For SrPd2As2 (I4/mmm), the question is which pressure gives a density of 8.06 g/cm³, to within 0.03 g/cm³. It is answered with LDA calculations in Quantum ESPRESSO 7.5. The choice of setting is confined to 0, 2, 4 and 8 GPa.

A first run at 0 GPa yields 7.89 g/cm³.

2 GPa is chosen next because the value is too low and pressure raises the density. It gives 8.05 g/cm³.

This is within the tolerance, so the search ends.